The target is a maximum zone-centre phonon frequency without LO shift of 951.27 cm⁻¹, with a tolerance of 40.00 cm⁻¹, and the candidates are 9 crystals of space group Fd-3m. Their maximum zone-centre phonon frequency without LO shift is calculated one by one with PBEsol in Quantum ESPRESSO.

Each candidate's mean atomic mass is known from the outset and is listed below.

```
candidate,mean atomic mass (u)
SiO2,20.03
Hf3N4,84.50
CdCu,87.98
In2Ge2O7,44.26
CO2,14.67
SnO2,50.24
GeO2,34.88
TaW,182.39
RbAlO2,36.11
```

For crystals of space group Fd-3m, it is known from earlier results that the mean atomic mass and the maximum zone-centre phonon frequency without LO shift mostly move in opposite directions: those with a higher mean atomic mass tend to have a lower maximum zone-centre phonon frequency without LO shift. This served as a guide in choosing.

For SiO2, the first candidate, the maximum zone-centre phonon frequency without LO shift is 1190.70 cm⁻¹. This is too high, so a crystal with a higher mean atomic mass is tried next: SnO2, whose mean atomic mass is 50.24 u. It gives 952.80 cm⁻¹. This crystal therefore meets the target of 951.27 cm⁻¹, and no further candidates need to be examined.